For Ga3InSb2As2 (Pm), the aim is to locate the biaxial strain in the (001) plane at which the volume per atom equals 28.10 Å³ within 0.06 Å³. The runs below were done with PET-OMat-S in UPET. Calculations for this entry are available only at -3, -2, -1 and 0 %.

Starting at 0 %, the calculation gives 28.55 Å³. The value so far is too high, and since stretching a crystal usually gives it more volume, the next setting to try is -1 %, which gives 28.13 Å³. This meets the target of 28.10 Å³ within the tolerance, and the search is complete.